**Search of crystals of space group R3m for a wanted minimum optical phonon frequency**

To find a crystal among 9 crystals of space group R3m with a minimum optical phonon frequency of 98.0 cm⁻¹ (within 3.0 cm⁻¹), I calculated candidates one at a time using AM05 in SIESTA. The table lists the known mean atomic mass for each candidate.

```
candidate  mean atomic mass (u)
ZnGeN2                     41.5
Ga2CS                      45.9
ZnSiN2                     30.4
Mg2TeSe                    63.8
Si3Sn                      50.7
ZnSnN2                     53.0
HgZnTe2                   130.3
Si6GeSn                    45.0
KLaBrN                     68.0
```

Among crystals of space group R3m, a higher mean atomic mass mostly goes with a lower minimum optical phonon frequency, at least in earlier results. That is a useful guide here.

A first run on HgZnTe2 yields 33.6 cm⁻¹. With the last result too low, Mg2TeSe follows (mean atomic mass 63.8 u, which is lower), and it gives 46.0 cm⁻¹. Since the result is below the target, I picked ZnGeN2, with a lower mean atomic mass of 41.5 u, and got 115.6 cm⁻¹. Based on a straight line through the previous two results, a mean atomic mass of about 47.1 u should do it. That makes Ga2CS (45.9 u) the best choice left, and it gives 98.4 cm⁻¹. It falls within the tolerance, so the crystal has been found.